This brief looks for the strain along [11-20] under uniaxial stress at which Sn3N4 (P6_3/m) has a transverse strain of 0.25 %, to within 0.05 %. The calculations use MACE-MPA-0 and are run with MACE. For reference, the available settings are -1.5, -0.75, +0.75 and +1.5 %, and no others.

At +0.75 %, the first calculation yields -0.26 %.

A value that is too low calls for a change of setting, and a crystal that is stretched in one direction usually shrinks across it. The next choice is -0.75 %, with a result of 0.25 %. The result meets the target within the tolerance, which ends the search after two runs.